Search among crystals of space group P1 for a crystal with a set Debye temperature

The question addressed is which of 15 crystals of space group P1 has a Debye temperature of 480.9 K, within 20.0 K. The Debye temperature is calculated one candidate at a time with MACE-MPA-0 in MACE 0.3.16. The table below lists the known mean atomic mass of each candidate.

| candidate | mean atomic mass (u) |
|---|---|
| Ga6In2SbAsP6 | 64 |
| NaAg3Ge2S6 | 57 |
| K8TiPbO8 | 39 |
| AlInP6O18 | 24 |
| La8Se3S5O4 | 79 |
| ScAlB2N4 | 19 |
| Hf2NbWO8 | 63 |
| Ta5NbCN2 | 115 |
| LuYNb2O8 | 48 |
| Mg2InCuSe4 | 68 |
| NaLiLa2Hf4O12 | 61 |
| Cu4SiGeS6 | 46 |
| Zn4SiGe3N8 | 39 |
| HfSi2SnO8 | 40 |
| RbK3Sn2I12 | 109 |

The selection is guided by a trend seen in earlier results for crystals of space group P1: where the mean atomic mass is higher, the Debye temperature is mostly lower.

A first calculation was made for Mg2InCuSe4, giving 216.5 K.

The value is too low. The search moves to a lower mean atomic mass. For AlInP6O18, with 24 u, the result is 538.8 K.

The last result lies above the target, which points to a crystal with a higher mean atomic mass. Zn4SiGe3N8, at 39 u, produces 612.7 K.

The result for Zn4SiGe3N8 moved away from the target, against the rule of thumb, so the mean atomic mass is evidently not all that counts. The search was continued. Since the result was too high, NaLiLa2Hf4O12 was chosen next for its higher mean atomic mass of 61 u. A value of 461.8 K was obtained.

This crystal is therefore taken to be the one sought, and the search is concluded after four runs.